Goal: a mean nearest-neighbour distance of 2.9190 Å for GeSn2Te2Se (P3m1), within 0.0010 Å, by choosing the shear strain between [1-100] and [0001]. Method: MACE-MPA-0, run in MACE 0.3.16. Only the settings 0, +1.5, +3 and +4.5 % are open to us.

The search starts at 0 %, which gives 2.9283 Å. The first run used an extreme setting. Its value is too high. Only settings on one side remain. The next run uses +1.5 %. It gives 2.9184 Å. That result is close enough to the target of 2.9190 Å. The search stops here. Exactly 2.9190 Å would correspond to about +1.41 %, interpolated between the runs.